The question is at which thickness of a film with (11-20) faces the electron affinity of MgZnO2 (R-3m) reaches 4.076 eV, within 0.020 eV. Calculations with PBEsol in VASP provide the answer. Only the settings 4.5, 6, 7.5 and 9 Å can be examined, as the runs are restricted to these values.

The value obtained at 9 Å, the starting point, is 3.734 eV.

With the first run placed at one end of the range of settings and its result too low, the remaining candidates all lay on one side, and the following run, at 6 Å, gave 3.847 eV.

Since the change was in the right direction but too small, a run at 4.5 Å follows, which gives 4.067 eV.

That result falls within the tolerance, which brought the search to an end.